This search looked among 16 crystals of space group C2/m for one with a band gap of 0.756 eV, within 0.100 eV, calculating one candidate after another with r2SCAN+rVV10 in VASP. These calculations used structures relaxed previously with PBE+D3(BJ). The table below lists the known mean atomic mass of each candidate.

```
candidate    mean atomic mass (u)
InAuCl4                      75.6
Bi4AsTe4Cl                  145.7
Sb2S3                        67.9
LiBiCl4                      59.6
Zn3Bi2S2Cl8                  64.1
VPtSe2S2                     78.0
YCBr                         60.3
GaSe                         74.3
TaSnSe4                     102.6
AlAuCl4                      61.0
GaAuCl4                      68.1
MoSeS                        69.0
GeSn2Se6                     87.1
ZrHfS4                       66.3
YCl3                         48.8
BiSbSe3                     113.5
```

The choice was guided by earlier results for crystals of space group C2/m, in which a higher mean atomic mass mostly went with a smaller band gap. The first candidate was ZrHfS4, with a band gap of 1.016 eV. Since the value exceeded the target, MoSeS, with its higher mean atomic mass of 69.0 u, was taken next, giving 0.838 eV. This crystal met the target within the tolerance, so the search ended here.